Dependence of the lattice parameter a of Fe2AsI (R3m) on pressure

The pressure is sought at which Fe2AsI (R3m) has a lattice parameter a of 3.6327 Å, with a tolerance of 0.0030 Å. Calculations with rev-vdW-DF2 in VASP decide the question. Calculations are available only at the following settings: 1.5, 3, 4.5 and 6 GPa.

The first run, at 6 GPa, gives 3.5746 Å.

The current result is too low, and pressure usually shortens the lattice parameters. The search therefore moves to 3 GPa. Result: 3.6125 Å.

A straight line through the two most recent runs puts the target at roughly 1.4 GPa. The next run uses 1.5 GPa, the closest possible setting, and yields 3.6334 Å.

The tolerance is met, and no further runs are needed. The search took three runs.